For CaMg2Bi2 (P-3m1), which strain along [1-100] under uniaxial stress brings the mean nearest-neighbour distance to 3.0340 Å, give or take 0.0006 Å? We find out by running PET-OMat-S in UPET 0.3.1. Keep in mind that the runs are limited to -1, -0.5, 0, +0.5 and +1 %.

A first run at 0 % comes out at 3.0315 Å.

We are too low at the moment. Recall that stretching a crystal usually moves its atoms apart. Following that, we try +1 % next, which gives 3.0343 Å.

That meets the target, so we stop after two runs.

An interpolation between the runs puts the exact 3.0340 Å at about +0.893 %.